Among 11 crystals that contain sulfur, a crystal with a minimum direct gap of 1.09 eV, within 0.10 eV, was sought. The minimum direct gap was calculated for one candidate at a time with PBE in Quantum ESPRESSO. All crystal structures were relaxed beforehand with PBEsol. The mean atomic mass of each candidate, known beforehand, is listed below.

| candidate | structure | mean atomic mass (u) |
|---|---|---|
| Zn4SeS3 | Pm | 54.58 |
| Si2CSO | Cc | 23.25 |
| MgS | P6_3mc | 28.18 |
| VBS4 | I-4 | 31.67 |
| MgCdS2 | R3m | 50.21 |
| GaInCu2S4 | I-4 | 54.98 |
| PbS | rock salt | 119.63 |
| ScCu3S3 | R-3 | 47.40 |
| ZnCdHgS3 | P3m1 | 79.09 |
| Zn2SeS | P6_3mc | 60.45 |
| BeSO4 | I-4 | 17.51 |

Earlier results for crystals that contain sulfur show that those with a higher mean atomic mass mostly have a smaller minimum direct gap. This trend guided the choice of candidates.

1. The first candidate is PbS, with a minimum direct gap of 0.31 eV.
2. To raise the result, a candidate with a lower mean atomic mass was selected: ZnCdHgS3, with 79.09 u. It gives 0.55 eV.
3. Too low. Moving to a lower mean atomic mass, the next candidate is GaInCu2S4 (54.98 u), which yields 0.41 eV.
4. Contrary to the expected trend, the result for GaInCu2S4 is further from the target. The mean atomic mass is therefore not all that counts. Further candidates were calculated. Since the value falls short of the target, ScCu3S3 was taken next because of its lower mean atomic mass of 47.40 u. The result is 1.14 eV.

This crystal meets the criterion, and the search stops here.